## Crystals of space group R3m that contain antimony: selection by lattice parameter a

The aim is to find which of 12 crystals of space group R3m that contain antimony has a lattice parameter a of 4.4566 Å, within 0.0200 Å. The lattice parameter a is calculated with PBEsol+D3(BJ) in SIESTA 5.4.2, one candidate at a time. Each candidate's mean atomic mass is known beforehand and appears in the following table.

| candidate | mean atomic mass (u) |
|---|---|
| BiSbTe3 | 142.71 |
| Al2SbAs | 62.66 |
| Ga4SbAsP2 | 67.19 |
| BiSbSe3 | 113.53 |
| GaBSbP | 58.32 |
| GaHgSbS | 106.03 |
| BiSbTe2Se | 132.98 |
| Sb2TeSe2 | 105.81 |
| AlBSbP | 47.63 |
| Bi3Sb | 187.17 |
| Al5SbAs4 | 55.64 |
| InBSbP | 69.59 |

For crystals of space group R3m that contain antimony, earlier results show a general trend: where the mean atomic mass is higher, the lattice parameter a is mostly larger. This trend guides the choice.

The search begins with BiSbTe2Se, and the calculation gives 4.2199 Å. The value falls short of the target. The next choice is Bi3Sb, which has a higher mean atomic mass of 187.17 u, and the calculation gives 4.4508 Å. This is close enough to the target of 4.4566 Å, and the search among the crystals ends here.